At which biaxial strain in the (100) plane does the in-plane stress of AgW6 (Fmmm) reach 6.338 GPa, within 0.700 GPa? Calculations with EAM in LAMMPS 22 Jul 2025 answer this. Calculations are available only at the following settings: -1.6, -0.8, +0.8 and +1.6 %.

The search starts at -1.6 %, where the calculation gives -7.227 GPa. It helps here to recall that more stretching needs more tensile stress. The value obtained so far is too low, so the next run uses -0.8 %, on the side this indicates, and yields -3.586 GPa. A straight line through the last two points meets the target at about +1.38 %. The nearest available setting, +1.6 %, yields 6.763 GPa. The result meets the target of 6.338 GPa within the tolerance, which ends the search after three runs.